Crystals of space group R3m screened by elastic constant C11

Here 11 crystals of space group R3m are searched for an elastic constant C11 of 62 GPa, within 9 GPa. SevenNet-0 runs in SevenNet take them one after another.

Earlier calculations give the volume per atom of each candidate:

```
candidate,volume per atom (Å³)
Sc3GaInN5,11.365
ScZnAlO4,11.146
Nb2MnCoSb2,17.902
Al3In5P8,24.163
In7As6P,29.114
CaHfO2F2,12.472
Si3C,14.475
AlGa3Cd4As4S4,24.722
Mg4CdS5,23.725
Si4GeSn2,24.405
Hf2TiN2,13.265
```

Earlier results for crystals of space group R3m show that a larger volume per atom mostly goes with a lower elastic constant C11. This guides the choice.

A first run on Nb2MnCoSb2 returns an elastic constant C11 of 201 GPa.

To bring the value down, the next candidate has a larger volume per atom: In7As6P (29.114 Å³). It returns 68 GPa.

With this result, the crystal sought is identified.